# Band gap screening of crystals of four elements

Among 14 crystals of four elements, we look for one whose band gap equals 0.55 eV within 0.10 eV. VASP calculates the band gap at the G0W0@r2SCAN level for one candidate at a time. Before these runs, r2SCAN relaxes each crystal structure. The following table gives the mean atomic mass of every candidate.

```
candidate,structure,mean atomic mass (u)
K2TaNbO6,Fm-3m,44.80
AlGaIn2As4,R3m,78.25
GaCu2BSe4,I-4,65.44
BeCu2GeTe4,I-4,89.89
MgSn2PbTe4,Imma,122.42
GaIn4Sb2P3,Imm2,86.54
HfSnPb2O6,P4/mmm,80.76
Mg2ZrTiO6,P4/mmm,28.37
Ca2TaAlO6,Fm-3m,38.41
K2TaNbO6,P4/mmm,44.80
TlCu2BSe4,I-4,82.27
KInP2S7,C2,40.03
YSc2In2N5,R-3m,47.85
Sc2AlIn2N5,R3m,41.66
```

The choice draws on earlier results for crystals of four elements: where the mean atomic mass is higher, the band gap is mostly smaller.

Starting with Mg2ZrTiO6, we obtain 1.72 eV.

Too high. The next choice is K2TaNbO6 (Fm-3m), with a higher mean atomic mass of 44.80 u, and it returns 2.99 eV.

Contrary to the guiding rule, K2TaNbO6 (Fm-3m) lands further from the target. The mean atomic mass does not decide the outcome alone, and we go on. To bring the value down, we pick a crystal with a higher mean atomic mass, GaIn4Sb2P3 at 86.54 u. It gives 0.48 eV.

That result matches the target within the tolerance, and this crystal is the one the search looks for.